# Tuning the volume per atom of La2MgTiO6 (P2_1/c) through the strain along [100] under uniaxial stress

Our question concerns La2MgTiO6 (P2_1/c): what strain along [100] under uniaxial stress brings its volume per atom to 12.11 Å³, give or take 0.01 Å³? To find out, we run PBEsol calculations in VASP 6.6.1. Only -1.6, -0.8, 0, +0.8 and +1.6 % are available as settings for the runs, and any answer must be chosen from among them.

As a starting point we take 0 %, and the result is 12.04 Å³. Since the value is too low and stretching a crystal usually gives it more volume, there is no need to test settings on the other side. The next run, at +1.6 %, produces 12.11 Å³. Since the value now falls within the tolerance, no further runs are needed, and the search finishes after two runs.